We want to find the biaxial strain in the (001) plane at which WMoO6 (Fm-3m) has a strain normal to the plane of 0.64 %, give or take 0.05 %. To get there we run PBEsol calculations in GPAW. Keep in mind that runs are possible only at -2.4, -1.2, +1.2 and +2.4 %, and at no other setting.

First we try +2.4 %. The result is -0.30 %. The value so far is too low. We know that a crystal that is stretched in a plane usually gets thinner across it, so the next setting should be on the side this points to. That is +1.2 %, and it gives -0.16 %. We moved in the right direction but fell short. The next run is further on, at -1.2 %, and gives 0.41 %. If we draw a straight line through the last two points, it hits the target near -2.2 %. So we run at -2.4 %, the closest available setting, and get 0.61 %. This is close enough to 0.64 %, and we can stop after four runs.